The task is set for ZrO2 (I4_1/amd). At which biaxial strain in the (001) plane does its minimum direct gap come to 4.21 eV, within 0.01 eV? Calculations with PBEsol in VASP are used to answer this. Available settings: -1, 0, +1 and +2 %. No other settings can be run.

At +2 %, a first value of 3.91 eV is obtained. Too low a value was returned by the first run. That run had been made at an extreme setting. For this reason the remaining candidates all lie on one side, and +1 % is taken next. The result is 4.00 eV.

The last two runs are joined by a straight line. It meets the target at about -1.3 %. At -1 %, the nearest setting, 4.21 eV is found. This is within the tolerance, and the search ends.